Calculations with rSCAN in VASP 6.6.1 were used to find the pressure at which SrHfO3 (cubic perovskite) attains a mean nearest-neighbour distance of 2.2127 Å, within 0.0010 Å. No settings other than 0, 2, 4 and 8 GPa can be used in the calculations.

At 0 GPa, the first calculation yielded 2.2202 Å. The result up to this point was too high. This, together with the fact that pressure usually brings the atoms closer together, led to 4 GPa being calculated next, and 2.2046 Å was obtained. A straight line through the last two runs reaches the target at about 1.9 GPa. The nearest available setting, 2 GPa, gave 2.2122 Å. The target of 2.2127 Å was thus met within the tolerance, and no further runs were made.

In the following table, each run is listed in the order of its execution.

| pressure (GPa) | mean nearest-neighbour distance (Å) |
|---|---|
| 0 | 2.2202 |
| 4 | 2.2046 |
| 2 | 2.2122 |